Which of 11 crystals that contain yttrium has a formation energy of -2.74 eV/atom, to within 0.10 eV/atom? I answer it with revPBE in SIESTA, one candidate after another. For each candidate, the mean atomic mass is already known. The table gives it.

| candidate | mean atomic mass (u) |
|---|---|
| Na2YAuF6 (Fm-3m) | 44.58 |
| Na2YAuBr6 (Fm-3m) | 81.13 |
| Y2Re4SiGeC2 (Amm2) | 104.74 |
| Na2YAuI6 (Fm-3m) | 109.33 |
| YNbO4 (P2/c) | 40.97 |
| YRe2GeC (Cmcm) | 109.19 |
| Na2YAuCl6 (Fm-3m) | 54.46 |
| SrYCo4C4 (F222) | 46.03 |
| YZn (CsCl type) | 77.14 |
| Y3InN4 (Pmmm) | 54.70 |
| YIn2N3 (P-3m1) | 60.09 |

Earlier results for crystals that contain yttrium show that those with a higher mean atomic mass mostly have a higher formation energy, and I use that to guide the choice.

YNbO4 goes first, at -3.09 eV/atom.

Too low, so I move to a higher mean atomic mass. Na2YAuCl6 has 54.46 u and comes out at -1.64 eV/atom.

Going by a straight line through the last two results, the target lies near a mean atomic mass of 44.23 u. The closest remaining candidate is Na2YAuF6, at 44.58 u, which gives -2.70 eV/atom.

This meets the target -2.74 eV/atom within the tolerance, and the search ends with this crystal.